At what pressure does the volume per atom of MoC (WC type) come to 9.88 Å³, within 0.01 Å³? This is settled by calculations with Quantum ESPRESSO using LDA. Only the settings 0, 3, 6, 9 and 12 GPa are accessible to the calculations, which restricts the comparison to these points.

Starting at 0 GPa, one obtains 10.03 Å³.

The result so far was too high, and since pressure lowers the volume per atom, the next run used 3 GPa, which gave 9.95 Å³.

Drawing a straight line through the last two points suggests roughly 5.6 GPa, so the run is made at the nearest setting, 6 GPa, which yields 9.88 Å³.

Since this meets the target of 9.88 Å³ within the tolerance, the search ended here, having required three runs in all.